Finding the right biaxial strain in the (010) plane for a chosen band gap in Al3In3As2P4 (Cm)

At which biaxial strain in the (010) plane does the band gap of Al3In3As2P4 (Cm) reach 1.406 eV, give or take 0.020 eV? Calculations with PBEsol in GPAW can answer that. Results can be obtained for -0.8, 0, +0.8 and +1.6 % and nothing in between.

To begin with, a run at 0 % gives 1.335 eV. It is too low so far, but one run alone cannot tell us which way to move. A second run at −0.8 % gives 1.401 eV. This is close enough to the target of 1.406 eV, and the search stops.